**Which of the crystals of space group I4/mmm that contain nitrogen has the wanted Debye temperature**

Aim: among 11 crystals of space group I4/mmm that contain nitrogen, find one with a Debye temperature of 596.8 K, within 10.0 K. Candidates are calculated one by one with r2SCAN in the unnamed code. Each candidate's mean atomic mass is known beforehand. The values are as follows.

| candidate | mean atomic mass (u) |
|---|---|
| Zr2N2O | 45 |
| CrN | 33 |
| Zr3HfN4 | 64 |
| HfTi2CN2 | 52 |
| Y3InN4 | 55 |
| Sc3In2N5 | 43 |
| YSc2InN4 | 44 |
| Ti2NbCN2 | 38 |
| HfTi2N3 | 53 |
| Zr2HfN3 | 67 |
| Zr3CN2 | 52 |

Among crystals of space group I4/mmm that contain nitrogen, a higher mean atomic mass has mostly gone with a lower Debye temperature in earlier results. The search uses this as a guide, within crystals of space group I4/mmm that contain nitrogen.

Starting with HfTi2N3, the result is 699.5 K.

Since the value is too high, Zr3HfN4 is chosen for its higher mean atomic mass of 64 u. Its result is 617.3 K.

A straight line through the last two results puts the target at a mean atomic mass of about 67 u. Of those left, Zr2HfN3 comes nearest (67 u) and gives 595.3 K.

The crystal matches the target of 596.8 K, so no further crystals need checking.